# Tuning the minimum direct gap of AlGaTe2 (single layer) by biaxial strain in its plane

For AlGaTe2 (single layer), we seek the biaxial strain in its plane giving a minimum direct gap of 3.504 eV, with a tolerance of 0.040 eV, from PBE0@PBE calculations carried out in GPAW 26.7.0. All structures used here were relaxed beforehand with PBEsol. Calculations are available only at -1.6, -0.8, 0, +0.8 and +1.6 %.

A first run at 0 % returns 3.693 eV. The result lies above the target. To establish the direction, a second run at −1.6 % is needed, and it gives 3.833 eV.

A straight line through the two most recent points meets the target near +2.16 %. The run at +1.6 %, the nearest possible setting, yields 3.391 eV. Drawing a straight line through the last two results gives about +0.78 % for the target. At +0.8 %, the nearest setting available, the result is 3.594 eV. Neither +0.8 % nor +1.6 % reaches 3.504 eV within the tolerance, although the two neighbouring settings bracket it. A linear fit through both results gives about +1.15 %. The best available setting is +0.8 %, with 3.594 eV.